On the choice of share of Rb replaced by K that gives Rb3Bi (Fm-3m) a desired mean nearest-neighbour distance

For Rb3Bi (Fm-3m), the aim is to find the share of Rb replaced by K at which the mean nearest-neighbour distance comes to 3.745 Å within 0.007 Å. Calculations with r2SCAN, carried out in the unnamed code, settle the matter. At our disposal are runs at the settings 0, 33.3, 66.7 and 100 % and at no others, and it is within this set that the answer has to be found.

The search opens with a run at 0 %, which gives 3.897 Å. The search began at an end of the available settings, where the result proved too high. With every remaining option on the opposite side, the natural next step was 66.7 %, and it produced 3.762 Å. This is closer, though not yet close enough, so we continue in the same direction to 100 %, where the result is 3.727 Å. Between 66.7 % and 100 % there is no further setting to try, and neither of them brings the result within the tolerance of the target. The closest approach is that of 66.7 %, which gives 3.762 Å. If the result varied linearly between the two, it would reach 3.745 Å at about 83 %.